Share of P replaced by As as a control on the lattice parameter a of Be2SiGeP4 (I-4)

Which share of P replaced by As gives Be2SiGeP4 (I-4) a lattice parameter a of 5.148 Å, within 0.010 Å, is the question here, and calculations with r2SCAN in VASP settle it. Only the settings 0, 25, 50, 75 and 100 % enter the calculations, so the answer must come from among them.

The first run, at 75 %, gives 5.315 Å.

We need a second point to find the direction, as the result is too high. At 25 %, the calculation yields 5.204 Å.

We continue in the same direction to 0 %, since the last step did not go far enough. It gives 5.150 Å.

This is within the tolerance of the target value, so the search ends.